Among 13 crystals that contain scandium, a crystal with an effective electron mass of 0.646 mₑ is sought, within a tolerance of 0.030 mₑ. Each candidate is calculated in turn, with PBE in VASP 6.6.1. For each candidate, the band gap is available from earlier work and is summarised here.

```
candidate          band gap (eV)
Sc3B5N8 (C2)                2.49
Sc2CdS4 (I-42d)             1.28
ScAlGaInS6 (Cm)             1.26
LaScO3 (P2_1/m)             3.88
YScInN3 (Cmmm)              0.62
NaSc2CuO4 (C2/m)            2.72
Sc4Al2GaN7 (I4mm)           0.31
Sc3Al2InN6 (P3m1)           1.71
Sc2AlGa3N6 (P2/m)           0.43
Sc2Ga3InN6 (Cm)             1.11
Sc2AlInN4 (Cm)              1.31
Sc2Al3InN6 (Cm)             1.66
CaSc2SnO6 (R3)              3.43
```

Earlier results for crystals that contain scandium show that those with a larger band gap mostly have a larger effective electron mass. This trend guides the choice of candidates here. First, Sc4Al2GaN7 was calculated, giving 0.238 mₑ. The value lies below the target. The next calculation was for Sc3Al2InN6, which has a larger band gap (1.71 eV), and the result was 0.304 mₑ. As the value is too low, the search moved to a larger band gap, choosing NaSc2CuO4 (2.72 eV). The calculation gave 0.647 mₑ. The result matches the target of 0.646 mₑ, so this is the crystal that was looked for. The search took three runs.